A target density of 8.403 g/cm³, with a tolerance of 0.030 g/cm³, is set for FeSn (P6/mmm). The required biaxial strain in the (0001) plane is located by calculations with PBEsol in VASP. Runs are possible only at the following settings: -1.2, 0, +1.2 and +2.4 %.

A first run is made at 0 % and gives 8.466 g/cm³. The value obtained so far is too high. Since stretching a crystal usually lowers its density, +1.2 % was run next, and 8.312 g/cm³ was obtained. 8.403 g/cm³ is bracketed by the results for 0 % and +1.2 %, two neighbouring settings, but neither result is within the tolerance, so no setting is found. The nearest result, 8.466 g/cm³, was obtained for 0 %. Interpolation along a straight line between the two gives about +0.5 %.